**Tuning the lattice parameter a of CrRh3 (Cu3Au type) by share of Rh replaced by Pt**

Here the share of Rh replaced by Pt is varied until the calculated lattice parameter a of CrRh3 (Cu3Au type) lies within 0.0010 Å of 3.7965 Å. All runs use PET-OMat-S in UPET. Runs are possible only at the following settings: 0, 4.17, 8.33 and 16.67 %.

A first calculation at 8.33 % yields 3.7988 Å. The value lies above the target. Since one run alone does not reveal the direction, a second run is made at 0 %, which gives 3.7889 Å. Since the results at 0 % and 8.33 % bracket the target, the workflow continues at 4.17 %, which lies between them, and obtains 3.7937 Å. No available setting meets the tolerance. The target of 3.7965 Å lies between the results of the neighbouring settings 4.17 % and 8.33 %, but both miss it by too much. Of the two, 8.33 % comes closest with 3.7988 Å, and linear interpolation places the target at roughly 6.5 %.